A target density of 4.78 g/cm³ for InP (zinc blende), within 0.01 g/cm³, is approached by varying the biaxial strain in the (111) plane, with each run computed using PBEsol in Quantum ESPRESSO. Only the settings -1.5, -0.75, 0, +0.75 and +1.5 % were accessible to the calculations.

An initial run at -0.75 % yields 4.83 g/cm³. The current value was too high. Given that stretching a crystal usually lowers its density, a run at +0.75 % was carried out, and 4.73 g/cm³ was found. A straight line through the last two runs reaches the target at about 0.00 %. The nearest available setting, 0 %, gives 4.78 g/cm³. The tolerance is therefore satisfied, and the search was completed after three runs.